# Finding the biaxial strain in the (0001) plane that gives Sc2AlGaN4 (P3m1) the wanted band gap

At which biaxial strain in the (0001) plane does the band gap of Sc2AlGaN4 (P3m1) reach 2.50 eV, within 0.01 eV? We answer this with PBEsol calculations in VASP. Only -0.8, 0, +0.8 and +1.6 % are available as settings for the runs.

Our first run uses 0 % and returns 2.64 eV. This is too high, and one run does not show which way to go, so we try +1.6 % next. It gives 2.50 eV. With this result inside the tolerance, the search is complete.